The target is a minimum direct gap of 2.42 eV ± 0.02 eV for Al7GaP8 (Pm). The strain along [010] under uniaxial stress is varied and each setting is evaluated with LAK in VASP 6.6.1. All structures had been relaxed with r2SCAN prior to these calculations. Calculations are available only at the following settings: -2, -1, 0, +1 and +2 %.

The search starts at 0 %, giving 2.57 eV. Too high. To determine the trend, a second run is made at -1 %, yielding 2.63 eV. A straight line through the last two runs reaches the target at about +2.5 %. The nearest available setting, +2 %, gives 2.27 eV. From a straight line through the last two runs, the target lies at about +0.8 %. The run at +1 %, the closest available setting, gives 2.42 eV. This meets the target of 2.42 eV within tolerance, and the search stops.